The question addressed was at which biaxial strain in the (0001) plane the volume per atom of Mg2ZnO3 (P-3m1) attains 9.26 Å³, within 0.03 Å³. It was answered by r2SCAN calculations performed with the unnamed code. Runs are available at -2.4, -1.2, 0, +1.2 and +2.4 % only.

At 0 %, a value of 9.44 Å³ was obtained in the first run. A value that is too high has been obtained up to this point. Since stretching a crystal usually gives it more volume, the setting −1.2 % is selected next, and the result is 9.27 Å³. The target of 9.26 Å³ is thus met within the tolerance, and the search is ended after two runs.